The task is to find which of 11 crystals that contain silicon has a reflectance at 589 nm of 36.0 %, within 2.0 %. The reflectance at 589 nm is computed with PBEsol in GPAW, one candidate at a time. Earlier calculations give the following values of band gap for the candidates:

| candidate | band gap (eV) |
|---|---|
| Hf5Si3 (P6_3/mcm) | 0.00 |
| ZnSiO3 (R3c) | 3.69 |
| GeSiO3 (cubic perovskite) | 2.38 |
| SiC2N4 (Pn-3m) | 4.21 |
| IrSi (Pnma) | 0.00 |
| CuAgHgSiSe4 (I-4) | 0.00 |
| CaAg2SiS4 (I222) | 0.36 |
| RuSi2 (P4/mmm) | 0.00 |
| MgSiO3 (R-3) | 6.04 |
| W2Si (P-31m) | 0.00 |
| Mo2Si (P-31m) | 0.00 |

We rely on a trend seen earlier for crystals that contain silicon: where the band gap is larger, the reflectance at 589 nm is mostly lower. This helps decide which candidate comes next.

Starting with MgSiO3, we obtain 8.2 %. Too low. We move to a crystal with a smaller band gap, namely GeSiO3 (2.38 eV), which gives 23.6 %. To bring the value up toward the target, we try a smaller band gap. CaAg2SiS4, at 0.36 eV, gives 28.5 %. That is below the target, so the next candidate should have a smaller band gap: IrSi, whose band gap is 0.00 eV. It gives 37.2 %. This crystal falls within the tolerance of the target, so the search ends with it.